# Density as a selection criterion within crystals of space group I-43d

The question here is which of 8 crystals of space group I-43d has a density of 4.945 g/cm³, within 0.200 g/cm³. The density was calculated with r2SCAN in GPAW 26.7.0, for one candidate at a time. The mean atomic mass of every candidate is known in advance and is listed below.

| candidate | mean atomic mass (u) |
|---|---|
| Hf3P4 | 94.20 |
| Hf3As4 | 119.31 |
| Y2C3 | 42.77 |
| Ga | 69.72 |
| La4Rh3 | 123.48 |
| Al | 26.98 |
| In | 114.82 |
| Ge3As4 | 73.94 |

Among crystals of space group I-43d, a higher mean atomic mass mostly goes with a higher density, according to earlier results. This guides which candidate to try next.

The search begins with La4Rh3. Its density is 7.848 g/cm³. The value lies above the target. A crystal with a lower mean atomic mass is therefore next: Ge3As4, whose mean atomic mass is 73.94 u. It gives 5.294 g/cm³. The linear estimate based on the last two results is a mean atomic mass of about 67.17 u. We therefore calculated Ga, whose mean atomic mass of 69.72 u is the closest among those left, and obtained 6.479 g/cm³. For Ga, the value moved away from the target instead of toward it. Clearly the mean atomic mass is not the only factor, but the search goes on. Since the result is too high, we moved to a lower mean atomic mass and calculated Y2C3 (42.77 u), obtaining 5.081 g/cm³. That matches the target of 4.945 g/cm³, so this is the crystal sought, found after four runs.